## Which of the crystals that contain arsenic has the desired density of states near the Fermi level

Among 12 crystals that contain arsenic, the task is to identify a crystal whose density of states near the Fermi level equals 0.147 states/eV per atom within 0.010 states/eV per atom. Each candidate in turn is calculated with PBE+D3(BJ) in CP2K.

The following table collects the mean nearest-neighbour distance of every candidate, taken from earlier calculations.

```
candidate              mean nearest-neighbour distance (Å)
LaGaAs (I-4m2)                                      2.7285
In2AsN (P-4m2)                                      2.3437
ZnInAs (half-Heusler)                               2.8407
InBAsN (R3m)                                        1.8422
AlCuPbAs2 (Pmmm)                                    2.6378
Al2GaAsN2 (P3m1)                                    2.0200
AlGaBiAs (R3m)                                      2.5440
MgSiAsP (R3m)                                       2.3533
AlGa2AsN2 (I-4m2)                                   2.0493
GaInAsN (R3m)                                       2.1466
In2BAs3 (P3m1)                                      2.3712
As2P5Cl3 (Cm)                                       2.3902
```

The choice was guided by a trend seen in earlier results for crystals that contain arsenic, namely that a larger mean nearest-neighbour distance mostly comes with a higher density of states near the Fermi level.

The first calculation is made for LaGaAs and gives 0.274 states/eV per atom. As this is above the target, the next candidate is As2P5Cl3, whose mean nearest-neighbour distance of 2.3902 Å is smaller. Its calculation yields 0.245 states/eV per atom. The value exceeds the target, and the search therefore moves to a smaller mean nearest-neighbour distance. For GaInAsN, with a mean nearest-neighbour distance of 2.1466 Å, the result is 0.102 states/eV per atom. This is too low, so a crystal with a larger mean nearest-neighbour distance is tried next: In2AsN, whose mean nearest-neighbour distance is 2.3437 Å. It gives 0.141 states/eV per atom. Since this lies within the tolerance, the crystal in question is the one sought, and the search stops after four runs.